# Identifying which of the single layers meets a set effective hole mass

This search looked for a crystal among 14 single layers whose effective hole mass was 1.612 mₑ to within 0.060 mₑ. Each candidate was calculated separately with rev-vdW-DF2 in VASP 6.6.1. For each candidate, band gap was available from earlier calculations and is shown here.

\begin{tabular}{lr}
\hline
candidate & band gap (eV) \\
\hline
ZrHf2Se6 & 0.47 \\
Bi2Sb2Te5S & 0.67 \\
GeSiO3 & 4.24 \\
GeTe & 0.86 \\
Sb4Te2Se3S & 0.76 \\
Pb2TeSe & 0.89 \\
HfSnO3 & 3.54 \\
WMoTeSe3 & 1.31 \\
Ge3SnSe4 & 1.07 \\
PtMoSnSe6 & 0.41 \\
W2Se3S & 1.63 \\
B2SeC & 0.64 \\
WMoO6 & 1.16 \\
W2TeS3 & 1.59 \\
\hline
\end{tabular}

Among single layers, a larger band gap had mostly gone with a larger effective hole mass in earlier results, and the choice was guided by this. Starting with B2SeC, the result was 0.256 mₑ. The result was below the target, so the next candidate had a larger band gap. This was HfSnO3 (3.54 eV), which gave 1.639 mₑ. This crystal was within the tolerance of the target, and the search ended after two runs.